### Selection from crystals that contain niobium by volume per atom

The search covers 15 crystals that contain niobium, with the aim of finding a volume per atom of 13.49 Å³ (tolerance 0.40 Å³). Candidates were calculated one after another with vdW-DF-cx in SIESTA 5.4.2.

The candidates and their known values of mean atomic mass are given in the table below.

| candidate | structure | mean atomic mass (u) |
|---|---|---|
| ZrNbC2 | P-3m1 | 52 |
| Ti3NbO8 | P2/m | 30 |
| NbN | WC type | 53 |
| NbAs | WC type | 84 |
| NbPt2Se6 | C2/m | 106 |
| NbIr | P4/mmm | 143 |
| NaNbO3 | P4mm | 33 |
| NbWSe2S2 | P-6m2 | 83 |
| Nb2PdS6 | C2/m | 54 |
| Ti2NbN3 | Cmcm | 38 |
| NbN | rock salt | 53 |
| Ta3NbN4O4 | Cm | 63 |
| BaSrNb2O6 | Fm-3m | 51 |
| NbPt2Te6 | C2/m | 139 |
| Nb2NiIrSi2 | R-3m | 82 |

Earlier results for crystals that contain niobium show that those with a higher mean atomic mass mostly have a larger volume per atom. This trend guided the choice of candidates.

1. The first candidate is NbWSe2S2, with a volume per atom of 19.72 Å³.
2. The result is too high. The next candidate, NaNbO3, has a lower mean atomic mass (33 u) and gives 12.48 Å³.
3. The linear estimate from the last two results is a mean atomic mass of about 40 u. The closest remaining candidate is Ti2NbN3, with 38 u, and it yields 9.87 Å³.
4. The result for Ti2NbN3 moved away from the target, contrary to the rule of thumb, so the mean atomic mass alone does not determine the outcome. The search was continued. Since the value falls short of the target, Ta3NbN4O4 was taken next because of its higher mean atomic mass of 63 u. The result is 13.48 Å³.

With this result within the tolerance, the search is complete. It required four runs.